Tuning the volume per atom of Si11Sn (P-4m2) by biaxial strain in the (001) plane

The question is at which biaxial strain in the (001) plane the volume per atom of Si11Sn (P-4m2) equals 21.562 Å³, to within 0.030 Å³. It is answered by PBEsol calculations carried out in VASP. Runs are available only at the following settings: 0, +1, +2 and +3 %.

The initial calculation at 0 % yields 21.090 Å³. Because stretching a crystal usually gives it more volume, and the value obtained so far is too low, the search moves to +2 %. This run gives 21.571 Å³. The result agrees with the target of 21.562 Å³ within the tolerance. The search is complete after two runs.